For GaAlN2 (Pmn2_1), we vary the biaxial strain in the (001) plane until the volume per atom matches 11.19 Å³ to within 0.02 Å³, calculated with PBE in VASP 6.6.1. Calculations are available only at -0.8, 0, +0.8 and +1.6 %.

A first calculation at -0.8 % returns 11.05 Å³. 0 % is chosen next because the value is too low and stretching a crystal usually gives it more volume. This run gives 11.19 Å³. This lies within the tolerance, and the search ends after two runs.